YZrHf2 (P-6m2): the pressure that gives a chosen mean nearest-neighbour distance

This search looks for the pressure that gives YZrHf2 (P-6m2) a mean nearest-neighbour distance of 3.1288 Å, within 0.0007 Å. All runs use PBEsol in VASP. Calculations can be done for 0, 0.5, 1 and 1.5 GPa and for no other settings.

The search starts at 1.5 GPa, which gives 3.1139 Å. Pressure usually brings the atoms closer together. The value so far is too low. So 1 GPa is tried next. It gives 3.1187 Å. The last two points on a straight line give about −0.05 GPa for the target. The run goes to 0 GPa, the nearest option, and gives 3.1285 Å. This is close enough. The search is complete after three runs.